**Finding a crystal with a chosen band gap among crystals that contain indium**

This search covers 13 crystals that contain indium. The goal is a band gap of 1.67 eV, within 0.05 eV. Candidates are calculated one at a time with HSE06 in PySCF 2.15.1. Structure relaxation was done separately, with r2SCAN. The following table gives the known mean atomic mass of every candidate.

| candidate | structure | mean atomic mass (u) |
|---|---|---|
| In2AsP | Pmn2_1 | 83.9 |
| GaIn3As2P2 | Pmm2 | 78.2 |
| In4As3P | P-43m | 89.4 |
| AlInAs2 | P3m1 | 72.9 |
| ScIn3N4 | Pm | 55.7 |
| AlGa2InSb4 | Pmm2 | 96.0 |
| InP | wurtzite | 72.9 |
| AlInAsP | P3m1 | 61.9 |
| AlInSbP | P3m1 | 73.6 |
| InAlN2 | P-6m2 | 42.5 |
| LiInSi | half-Heusler | 49.9 |
| InCdPS | R3m | 72.6 |
| In4As3P | Amm2 | 89.4 |

For crystals that contain indium, earlier results link two properties. A higher mean atomic mass mostly comes with a smaller band gap. We pick candidates with this in mind.

AlInAs2 is calculated first. Its band gap is 1.18 eV. The result is below the target. The next candidate should have a lower mean atomic mass. We take ScIn3N4, whose mean atomic mass is 55.7 u. It gives 1.55 eV. A linear estimate from the last two results points to a mean atomic mass near 50.1 u. The closest remaining candidate is LiInSi (49.9 u). The result is 0.66 eV. The value for LiInSi is further from the target than before. The mean atomic mass alone does not decide the outcome. We keep searching. We are below the target. Next is InAlN2, with a lower mean atomic mass of 42.5 u. Its result is 1.67 eV. InAlN2 gives 1.67 eV, which is within the tolerance. The search is complete after four runs.